## Tuning of the strain normal to the plane of Ga2In2AsP3 (R3m) by biaxial strain in the (0001) plane

At which biaxial strain in the (0001) plane does the strain normal to the plane of Ga2In2AsP3 (R3m) come to -2.0 %, within 0.2 %? This is answered by GFN1-xTB calculations carried out in tblite. Runs are restricted to -3, -1.5, +1.5 and +3 %, and no other settings can be used.

Starting at -3 %, the result is 2.0 %.

It is known that a crystal that is stretched in a plane usually gets thinner across it. With the current value too high, +1.5 % was therefore chosen next, and -1.0 % was obtained.

A linear estimate from the last two runs puts the target near +3.0 %. At +3 %, the closest setting available, -1.9 % is obtained.

This result lies within the tolerance of the target value, so no further runs were made.

The runs are summarised in the following table, in order of execution.

| strain (%) | normal strain (%) |
|---|---|
| -3 | 2.0 |
| 1.5 | -1.0 |
| 3 | -1.9 |